**A crystal of specified minimum direct gap from crystals that contain germanium**

Among 16 crystals that contain germanium, one with a minimum direct gap of 3.28 eV, within 0.20 eV, is sought. Candidates are calculated one at a time with revPBE in GPAW 26.7.0. All calculations use structures relaxed earlier with r2SCAN.

The candidates, with their known mean atomic mass:

<table>
<tr><th>candidate</th><th>mean atomic mass (u)</th></tr>
<tr><td>Si2GeSnO8 (C2)</td><td>31.3</td></tr>
<tr><td>MgHfCdGeO6 (R3)</td><td>48.4</td></tr>
<tr><td>CaGaGeH (P3m1)</td><td>45.9</td></tr>
<tr><td>MgCdGePbO6 (R3)</td><td>51.3</td></tr>
<tr><td>MgCdWGeO6 (R3)</td><td>48.9</td></tr>
<tr><td>Si3GeO8 (Fmm2)</td><td>23.7</td></tr>
<tr><td>SiGeO4 (Fmmm)</td><td>27.5</td></tr>
<tr><td>GeSnTeSe (R3m)</td><td>99.5</td></tr>
<tr><td>Si3Ge (Fmm2)</td><td>39.2</td></tr>
<tr><td>WGeO4 (Pnna)</td><td>53.4</td></tr>
<tr><td>WGeO4 (P2_13)</td><td>53.4</td></tr>
<tr><td>Si3GeO8 (C2/m)</td><td>23.7</td></tr>
<tr><td>MgCdSiGeO6 (R3)</td><td>33.3</td></tr>
<tr><td>CaGeO3 (R-3c)</td><td>32.1</td></tr>
<tr><td>Tl6SiGeF14 (Cmmm)</td><td>72.4</td></tr>
<tr><td>WGeO4 (P2/c)</td><td>53.4</td></tr>
</table>

For crystals that contain germanium, earlier results link a higher mean atomic mass mostly to a smaller minimum direct gap. The search uses this to choose candidates. First candidate: Si3GeO8 (Fmm2), giving 4.99 eV. The result is too high, so CaGaGeH follows, with a higher mean atomic mass of 45.9 u. It yields 1.04 eV. By a straight line through the last two results, the target lies at a mean atomic mass of about 33.3 u. MgCdSiGeO6 (33.3 u) is nearest and yields 2.85 eV. The last two results, joined by a straight line, reach the target at a mean atomic mass of about 30.3 u. Of the remaining crystals, Si2GeSnO8 with 31.3 u is closest. It gives 3.63 eV. Too high. Next is CaGeO3, whose mean atomic mass is higher at 32.1 u, giving 3.12 eV. The value falls inside the tolerance, so the search stops with this crystal.